### Finding the biaxial strain in the (0001) plane for a set in-plane stress in TiSn2Se2S4 (P-3m1)

Runs with PBE+D3(BJ) in VASP 6.6.1 determine the biaxial strain in the (0001) plane at which TiSn2Se2S4 (P-3m1) has an in-plane stress of 1.0 GPa, within 0.2 GPa. Only the settings -1.6, -0.8, +0.8 and +1.6 % are available for this search.

The initial setting is -1.6 %, and the result is -2.5 GPa. The current value is too low. It is known that more stretching needs more tensile stress. This points the search to +0.8 %, and the run there gives 1.1 GPa. The value falls within the tolerance of the target, which ends the search. Between the runs, interpolation gives about +0.733 % for exactly 1.0 GPa.